## Searching among crystals that contain titanium for a prescribed formation energy

To identify, among 14 crystals that contain titanium, a crystal with a formation energy of −0.7546 eV/atom to within 0.1000 eV/atom, PBE calculations in VASP are carried out for one candidate after another.

The following table lists the known mean atomic mass of all candidates.

| candidate | mean atomic mass (u) |
|---|---|
| Zr3TiTe2O6 (Pm) | 56.1 |
| MgTiO3 (C2/c) | 24.0 |
| SrTiO3 (Amm2) | 36.7 |
| TiNi3 (Cu3Au type) | 56.0 |
| Sr2TiRuO6 (I4/m) | 42.0 |
| ScTiCN (R3m) | 29.7 |
| ZrTiSi2O8 (P1) | 26.9 |
| TiSiSe4 (P2) | 65.3 |
| HfTi2GeO8 (Pmmm) | 39.6 |
| Ti6GaBSb (P-6) | 54.4 |
| TiTaNbC3 (Imm2) | 59.6 |
| TiMo2N3 (P6_3/mmc) | 47.0 |
| KLaTi2O6 (Amm2) | 37.0 |
| ZrTiSn2O6 (P4/mmm) | 47.3 |

The choice is guided by earlier results for crystals that contain titanium, in which the formation energy is mostly higher where the mean atomic mass is higher.

We begin with Zr3TiTe2O6, which gives −2.5252 eV/atom.

The next candidate, TiSiSe4, has a higher mean atomic mass, namely 65.3 u, since the last result was too low. Its value is −0.4651 eV/atom.

On a linear estimate from the last two results, the target corresponds to a mean atomic mass of roughly 64.0 u. The closest remaining candidate is TiTaNbC3, at 59.6 u, which yields −0.7632 eV/atom.

The target of −0.7546 eV/atom is matched to within the tolerance, and the search among the crystals stops here.